Setting the share of Mg replaced by Au to match a wanted distance to the site's neighbours for MgO (rock salt)

At what share of Mg replaced by Au does MgO (rock salt) reach a distance to the site's neighbours of 2.2760 Å, to within 0.0050 Å? To find out, we run PBEsol calculations in VASP 6.6.1 at several settings. The set of settings that can be run is fixed to 0, 3.7, 6.25 and 12.5 %.

To begin, we calculate at 0 %. The result is 2.1049 Å. With the first run at the end of the range already too low, every remaining candidate lies on one side. The workflow picks 3.7 % and obtains 2.2624 Å.

We keep going the same way, now to 12.5 %, since the last step did not reach the target. The result is 2.2762 Å. That is close enough to 2.2760 Å, and the search ends after three runs.